We look for the strain along [1-100] under uniaxial stress at which ZnSiN2 (P3m1) has a uniaxial stress of 1.8 GPa, within 0.4 GPa, using PBEsol in Quantum ESPRESSO. Only the settings -1.6, -0.8, +0.8 and +1.6 % are available for runs.

Our first run is at −0.8 %. It yields −2.1 GPa. Because more stretching needs more tensile stress, a value that is too low calls for +0.8 % next. This run gives 2.1 GPa. The result lies within the tolerance, and the search is done after two runs.